## The transverse speed of sound of crystals of space group Immm: a screening study

We search 12 crystals of space group Immm for a crystal whose transverse speed of sound is 3.4 km/s to within 0.1 km/s. Each candidate is calculated separately with SevenNet-0, using SevenNet. The following table collects the volume per atom of the candidates, as obtained in earlier calculations.

| candidate | volume per atom (Å³) |
|---|---|
| MnFeNi5Pt | 11.88 |
| Ti4CrN5 | 9.55 |
| TiNb2C3 | 11.03 |
| Zr4NbN5 | 12.09 |
| Mn5CoSn6 | 18.71 |
| Li2Ag2SO | 18.04 |
| HfTi2N3 | 10.41 |
| HfTi4N5 | 10.08 |
| YZrB4 | 11.08 |
| Zr2Ti2CrN5 | 10.69 |
| Gd2TiN3 | 13.31 |
| ZrHf3O8 | 12.87 |

Earlier results for crystals of space group Immm show that those with a larger volume per atom mostly have a lower transverse speed of sound, and we use this to guide the choice.

First, YZrB4 is calculated, with a result of 4.5 km/s. The result is too high. Going to a larger volume per atom leads us to Gd2TiN3 (volume per atom 13.31 Å³), with a result of 3.1 km/s. A linear estimate from the last two results places the target near a volume per atom of 12.83 Å³. The nearest remaining candidate is ZrHf3O8 (12.87 Å³), which yields 3.3 km/s. This matches the target of 3.4 km/s within the tolerance, so this crystal is the one we were looking for, found after three runs.